To find a crystal among 12 crystals that contain iron whose density of states near the Fermi level equals 0.96 states/eV per atom within 0.02 states/eV per atom, we calculated the density of states near the Fermi level candidate by candidate using PBE in CP2K 2026.2. The mean atomic mass of each candidate is already known and is listed in the following table.

\begin{tabular}{lrr}
\hline
candidate & structure & mean atomic mass (u) \\
\hline
FeGe & NiAs type & 64 \\
CaFeO2 & P4/mmm & 32 \\
FeNi & P4/mmm & 57 \\
CdFe4PbB4 & Cmmm & 59 \\
FeNiB2 & I-4m2 & 34 \\
FeGe & P6/mmm & 64 \\
MnFeNi2 & Pmmm & 57 \\
MnFeCo2 & P4/mmm & 57 \\
FeCo & R-3m & 57 \\
Fe2CoRu & P4/mmm & 68 \\
FePd & WC type & 81 \\
FeSe & NiAs type & 67 \\
\hline
\end{tabular}

Earlier results for crystals that contain iron link a higher mean atomic mass to a higher density of states near the Fermi level in most cases, and this tendency served as a guide in choosing among them.

The initial calculation, for FeGe (P6/mmm), gives 0.76 states/eV per atom. As the value lies below the target, the search continued with FePd, which has a higher mean atomic mass of 81 u and gives 1.00 states/eV per atom. As the value lies above the target, the search continued with Fe2CoRu, which has a lower mean atomic mass of 68 u and gives 0.98 states/eV per atom. The crystal thus meets the target of 0.96 states/eV per atom within the tolerance and is the one the search was aimed at.